**The pressure needed for a set lattice parameter c of LuYAl2O6 (R32)**

Runs with MACE-MPA-0 in MACE 0.3.16 are to find the pressure at which the lattice parameter c of LuYAl2O6 (R32) is 12.625 Å, within 0.007 Å. Settings other than 0, 1.5, 3 and 6 GPa cannot be run.

Start at 0 GPa, giving 12.668 Å. The result so far is too high, and pressure usually shortens the lattice parameters. 1.5 GPa is therefore next and gives 12.629 Å. This lies within tolerance. No further runs are needed.